I want the maximum zone-centre phonon frequency without LO shift of Ga3InSe3S (P3m1) to come to 334.0 cm⁻¹, within 1.0 cm⁻¹, and I search for the pressure that achieves this with PBE+D3(BJ) calculations in GPAW 26.7.0. Runs are available at 0, 1, 2, 3 and 4 GPa and at no other setting.

I start at 0 GPa and get 322.3 cm⁻¹.

Because the first setting was already the last one available in its direction, a value that is too low leaves me with one side to search. I pick 2 GPa and obtain 333.4 cm⁻¹. That is close enough to 334.0 cm⁻¹, and the search ends.